Adjusting the strain along [0001] under uniaxial stress to obtain the required density in Fe2Co3Pt (P-3m1)

The question addressed here is which strain along [0001] under uniaxial stress gives Fe2Co3Pt (P-3m1) a density of 11.74 g/cm³, to within 0.01 g/cm³. Runs are carried out with EAM in LAMMPS 22 Jul 2025. Runs may be carried out at -2.4, -1.2, 0, +1.2 and +2.4 %, and at no other settings.

Starting at 0 % yields 11.72 g/cm³. The value so far is too low. Since stretching a crystal usually lowers its density, the next setting lies on the side this indicates, and -2.4 % gives 11.86 g/cm³.

The target therefore lies between the results at -2.4 % and 0 %, so the next run is at -1.2 %, between the two. It gives 11.79 g/cm³. None of the available settings gives a result within tolerance. The nearest is 0 %, at 11.72 g/cm³. The target, 11.74 g/cm³, lies between the results for the neighbouring settings -1.2 % and 0 %, and a straight line between these reaches it at about -0.3 %.